Goal: a uniaxial stress of 0.968 GPa for BiSbTeSe2 (R3m), within 0.100 GPa, set by strain along [1-100] under uniaxial stress. All runs are PBE+D3(BJ) calculations in VASP 6.6.1. Permitted settings for the runs are -2, -1, +1 and +2 %. Intermediate values are not available.

A first calculation at +2 % yields 1.181 GPa. The value is too high. Since more stretching needs more tensile stress, the next run uses −1 %, which gives −0.599 GPa.

Next is +1 %, between −1 % and +2 %, which bracket the target. It gives 0.595 GPa. Look at +1 % and +2 %. No other setting lies between them. The target of 0.968 GPa falls between their results. But both results miss the tolerance. So the search ends with +2 % as the closest, at 1.181 GPa. Drawing a straight line between the two results gives about +1.6 %.